Determining the biaxial strain in the (001) plane needed for a given density of MnFe2Ni3 (P4/mmm)

We wish to determine the biaxial strain in the (001) plane that brings the density of MnFe2Ni3 (P4/mmm) to 8.91 g/cm³, to within 0.01 g/cm³. The calculations are made in VASP with PBEsol. The calculations can be carried out only at the following settings: -1, -0.5, 0, +0.5 and +1 %.

The first run, at −0.5 %, gives 8.96 g/cm³. The value so far is too high. We know that stretching a crystal usually lowers its density, so the next setting to try is 0 %. It gives 8.91 g/cm³. The value agrees with the target of 8.91 g/cm³ within the tolerance, which concludes the search after two runs.